The task is to find the pressure that puts the minimum direct gap of BeSe (zinc blende) at 4.76 eV, with a tolerance of 0.04 eV. We calculate with PBEsol, using VASP. The available settings are 0, 5, 10 and 20 GPa. There are no runs at any other setting.

The first calculation, at 0 GPa, yields 4.26 eV. We started at one end of the settings and landed too low. So the search continues on the only side left, with 10 GPa, giving 4.87 eV. Between 0 GPa and 10 GPa the result crosses the target. So 5 GPa next, giving 4.69 eV. Between 5 GPa and 10 GPa there is no further setting, and the target of 4.76 eV lies between their results. Neither is close enough. The nearest is 5 GPa with 4.69 eV, and a straight line through the two results crosses 4.76 eV at about 6.9 GPa.

For reference, the runs just described, in the order they were carried out:

```
pressure (GPa),minimum direct gap (eV)
0,4.26
10,4.87
5,4.69
```